**Finding the pressure at which C (diamond) reaches a target Young's modulus**

Here the pressure is varied until the Young's modulus of C (diamond) comes to 1133.0 GPa, allowing 3.0 GPa either way. Each run is a PBE calculation in Quantum ESPRESSO. Only the following settings can be run: 0, 3, 6, 9 and 12 GPa.

At 9 GPa the result is 1166.8 GPa. Since the result is too high and a single run cannot tell the direction, I checked 3 GPa as well. The result there is 1132.1 GPa. That falls within the tolerance around the target, which ends the search.